We have 9 films with (110) faces that contain phosphorus and want one whose ionisation energy is 5.07 eV, give or take 0.04 eV. We calculate the ionisation energy for one candidate after another with PBEsol in GPAW 26.7.0. The table below collects the band gap of each candidate, as earlier calculations give it.

```json
[
  {"candidate": "GaP(110)", "crystal structure": "zinc blende", "film": "9.6 Å", "band gap (eV)": 0.922},
  {"candidate": "BPC2(110)", "crystal structure": "–", "film": "11 Å, B at the surface", "band gap (eV)": 0.372},
  {"candidate": "InP(110)", "crystal structure": "zinc blende", "film": "4.2 Å", "band gap (eV)": 1.686},
  {"candidate": "AlP(110)", "crystal structure": "zinc blende", "film": "5.8 Å", "band gap (eV)": 0.333},
  {"candidate": "In3As2P(110)", "crystal structure": "C222_1", "film": "11.4 Å", "band gap (eV)": 0.958},
  {"candidate": "MgSiP2(110)", "crystal structure": "I-42d", "film": "4.1 Å", "band gap (eV)": 1.290},
  {"candidate": "LuNiP(110)", "crystal structure": "half-Heusler", "film": "4.1 Å", "band gap (eV)": 0.163},
  {"candidate": "LiZn2CuP2(110)", "crystal structure": "–", "film": "8 Å, Cu at the surface", "band gap (eV)": 0.590},
  {"candidate": "In2AsP(110)", "crystal structure": "I-42d", "film": "8.5 Å", "band gap (eV)": 1.057}
]
```

If we look at earlier results for films with (110) faces that contain phosphorus, a larger band gap mostly comes with a higher ionisation energy. We choose the next candidate with that in mind.

First up is LiZn2CuP2(110). It comes out at 4.56 eV. That lands too low. We choose In3As2P(110), which has a larger band gap of 0.958 eV, and get 4.95 eV. A straight line through the last two results puts the target at a band gap of about 1.071 eV. Of the crystals left, In2AsP(110) comes nearest, at 1.057 eV, and gives 5.07 eV. This crystal fits 5.07 eV, and the search ends here after three runs.